My goal was an in-plane stress of -0.7 GPa for Na2CuF4 (P2_1/c), within 0.1 GPa, by adjusting the biaxial strain in the (100) plane. I did the calculations in VASP 6.6.1 at the PBEsol level. Any run I do has to be at one of -1.5, -0.75, +0.75 and +1.5 %, as no other settings are possible.

My first run, at +1.5 %, gave 1.2 GPa. The value so far was too high. Since more stretching needs more tensile stress, I knew which side to go to, and the next run at +0.75 % gave 0.6 GPa. The last two runs, joined by a straight line, point to about -0.87 %. I went with -0.75 %, the closest I could do, which gave -0.7 GPa. This meets the target of -0.7 GPa within the tolerance, and I ended the search after three runs.